We search 12 crystals of space group I4/mmm for a shear modulus of 84 GPa, within 4 GPa, with one SevenNet-l3i5 calculation in SevenNet per candidate. From earlier calculations, the candidates have the following volumes per atom.

| candidate | volume per atom (Å³) |
|---|---|
| Au3Pd5 | 16.38 |
| Ti5In2CoN2 | 14.25 |
| PtRhRu2 | 14.46 |
| Sc3In2N5 | 12.14 |
| Cs2CdCl4 | 35.47 |
| Cs2RbBr3 | 48.46 |
| Cs2RbCl3 | 42.51 |
| Mg4Sb2O | 19.47 |
| Cu2Pt2Te3S | 19.92 |
| Cs2RbF3 | 27.21 |
| YSc2GaN4 | 12.05 |
| Ca5Te4O | 29.77 |

Among crystals of space group I4/mmm, a larger volume per atom has mostly gone with a lower shear modulus in earlier results. The choice is guided by this.

First, Cu2Pt2Te3S is calculated, giving 30 GPa. Since the result is too low, we turn to a smaller volume per atom and take YSc2GaN4 (12.05 Å³). It gives 110 GPa. A linear estimate from the last two results places the target at a volume per atom of about 14.61 Å³. The closest remaining candidate is PtRhRu2, at 14.46 Å³, which gives 90 GPa. Being too high, the result calls for a larger volume per atom. Au3Pd5, with 16.38 Å³, gives 43 GPa. The search ended with no match. The guiding rule and the results so far place the volume per atom of the wanted crystal between 14.46 Å³ and 16.38 Å³. No untried candidate lies in this interval. Closest result: PtRhRu2, with 90 GPa.